At which biaxial strain in the (001) plane does In5Au3Sn3Sb (Amm2) reach a mean nearest-neighbour distance of 2.8533 Å, within 0.0010 Å? This is determined by calculations with PBEsol in VASP 6.6.1. Calculations are available only at -1.5, -0.75, 0, +0.75 and +1.5 %.

The search starts at +1.5 %, which gives 2.8651 Å. Value so far: too high. Physically, stretching a crystal usually moves its atoms apart. The search therefore moves to +0.75 %, with the result 2.8583 Å. A straight line through the last two runs reaches the target at about +0.20 %. The nearest available setting is 0 %, which gives 2.8531 Å. The result matches 2.8533 Å within the tolerance. The search ends after three runs.